At what biaxial strain in the (001) plane does the mean nearest-neighbour distance of Si7C (Amm2) reach 2.102 Å, within 0.001 Å? This is determined by calculations with Tersoff in LAMMPS. The runs are restricted to the settings -3.6, -2.4, -1.2 and 0 %. Intermediate values cannot be computed.

Starting at 0 %, the result is 2.127 Å. It is known that stretching a crystal usually moves its atoms apart. With the current value too high, this points to -2.4 % as the next setting, which gives 2.109 Å. From a straight line through the last two points, about -3.3 % is expected to meet the target. The nearest setting is -3.6 %, and it gives 2.101 Å. This agrees with the target of 2.102 Å within the tolerance. The search stops.